This search targets a strain normal to the plane of −1.50 %, within 0.20 %, for MgCdSn2O6 (R3). The variable is the biaxial strain in the (0001) plane, and PBE calculations in VASP supply each value. We restrict the runs to -2, -1, +1 and +2 %, and no intermediate settings are computed.

The search starts at −1 %, where the result is 0.83 %. The search now has a value that is too high. Because a crystal that is stretched in a plane usually gets thinner across it, it turns to +2 %, and this run produces −1.59 %. This is within the tolerance of the target value, so the search ends. Interpolating between the runs, we expect exactly −1.50 % at about +1.89 %.